At what biaxial strain in the (0001) plane does the strain normal to the plane of InSb (wurtzite) reach −0.760 %, within 0.100 %? Calculations with AM05 in SIESTA answer the question. The calculations could be run only at -2, -1, +1 and +2 %.

The first run, at +2 %, gives −1.042 %.

So far the value is too low. Physics tells us that a crystal that is stretched in a plane usually gets thinner across it. That points the search toward −1 %. The run there gives 0.543 %.

The last two runs define a straight line. It hits the target at roughly +1.5 %. At +1 %, the nearest setting, the value is −0.527 %.

The two neighbouring settings +1 % and +2 % enclose the target of −0.760 %. Yet neither result lands within the tolerance. There is no setting in between to try. The best available is +1 %, at −0.527 %. A linear estimate places the target near +1.5 %.